The target is a net spin moment per atom of 1.209 μB for CoNi (WC type), with a tolerance of 0.030 μB. The share of Ni replaced by Fe is varied, and each setting is calculated with PBEsol in Quantum ESPRESSO. Only the values 0, 25, 50 and 75 % can be sampled in the calculations.

At 50 %, the first run gives 1.572 μB. The value is too high. With one run, the direction is not yet known. A second run at 75 % gives 1.783 μB. A straight line through the last two runs reaches the target at about 7 %. The nearest available setting is 0 %, which gives 1.214 μB. This result lies close enough to the target of 1.209 μB. The search stops after three runs.

All runs described above are listed below in the order they were made.

| share replaced (%) | net moment per atom (μB) |
|---|---|
| 50 | 1.572 |
| 75 | 1.783 |
| 0 | 1.214 |